The effective hole mass of WMo2Se2S4 (P3m1) depends on the strain along [1-100] under uniaxial stress. We look for the setting that gives 0.895 mₑ, within 0.004 mₑ. Each run uses rev-vdW-DF2 in VASP. Our data set gives results at 0, +0.75, +1.5 and +2.25 % only.

Run one uses 0 % and yields 0.950 mₑ.

The first run used a setting at one end of the range and gave a value that is too high. Only settings on one side remain. The next run therefore uses +1.5 %, which gives 0.892 mₑ. This is close enough. We end the search here.